Selecting among crystals of space group Fm-3m by their elastic constant C12

Among 9 crystals of space group Fm-3m, we look for one with an elastic constant C12 of 92.21 GPa, within 5.00 GPa, calculating the elastic constant C12 with r2SCAN in VASP for one candidate at a time. Earlier calculations give the volume per atom for every candidate, as summarised in the following table.

```
candidate,volume per atom (Å³)
Ba2AlOsO6,12.42
Ba2InOsO6,14.05
Ba2GaOsO6,12.88
Ba2TiPbO6,14.18
Rb2KAlF6,16.18
Cs2HfI6,45.60
SrGe2PbO6,11.22
Ba2TiNbO6,13.52
Rb2KScF6,18.40
```

We are guided by earlier results for crystals of space group Fm-3m, in which a larger volume per atom mostly came with a lower elastic constant C12.

First in line is Ba2GaOsO6. Its elastic constant C12 is 128.53 GPa. Being above the target, this calls for a candidate with a larger volume per atom. Rb2KAlF6, at 16.18 Å³, gives 20.53 GPa. A straight line through the last two results puts the target at a volume per atom of about 13.99 Å³. Of the candidates left, Ba2InOsO6 comes nearest, with 14.05 Å³, and it gives 98.32 GPa. From a linear estimate based on the last two results, the target corresponds to a volume per atom near 14.22 Å³. The closest remaining candidate is Ba2TiPbO6 (14.18 Å³), which yields 90.21 GPa. The result falls within the tolerance, so this is the crystal the search was after.